Targeting a given mean nearest-neighbour distance within crystals of space group Pm

The candidates are 12 crystals of space group Pm, and the target is a mean nearest-neighbour distance of 2.36 Å, within 0.02 Å. Calculations with r2SCAN in VASP 6.6.1 treat them one at a time.

The table gives the known mean atomic mass of every candidate.

| candidate | mean atomic mass (u) |
|---|---|
| Ta3Nb3CN5 | 75.30 |
| Ga6Sb3AsP2 | 76.71 |
| Mg2BeCd2HgTe6 | 104.05 |
| CoPt3Si4 | 94.56 |
| Si3GeSn2N8 | 36.17 |
| CsRb3As4O8 | 51.06 |
| HfTiMoN3 | 60.72 |
| Ti3NiSi4 | 39.33 |
| Zn3CdO4 | 46.57 |
| Co3NiSi3Ge | 49.05 |
| Si5GeSnC5 | 32.65 |
| Si5Sn7 | 80.95 |

Among crystals of space group Pm, a higher mean atomic mass mostly goes with a larger mean nearest-neighbour distance, according to earlier results. The search uses this trend to pick the next candidate.

For Mg2BeCd2HgTe6, the first candidate, the result is 2.69 Å.

This is too high, so a crystal with a lower mean atomic mass is next: Ta3Nb3CN5, with 75.30 u. It gives 2.09 Å.

Following a straight line through the two latest results, the target lies at a mean atomic mass near 88.24 u, so CoPt3Si4 (94.56 u), the nearest remaining candidate, is tried and gives 2.35 Å.

This crystal is the one sought, which ends the search after three runs.